For W2Mo2Te3Se5 (P3m1), which strain along [11-20] under uniaxial stress gives a density of 8.359 g/cm³, to within 0.008 g/cm³? Calculations with rev-vdW-DF2, run in VASP 6.6.1, will tell us. The set of available settings is limited to -3, -2, -1 and 0 %.

Starting at 0 %, we obtain 8.305 g/cm³.

The value so far is too low. Since stretching a crystal usually lowers its density, the next setting should be −1 %, which gives 8.358 g/cm³.

As this falls within the tolerance, we stop the search, having made two runs in total.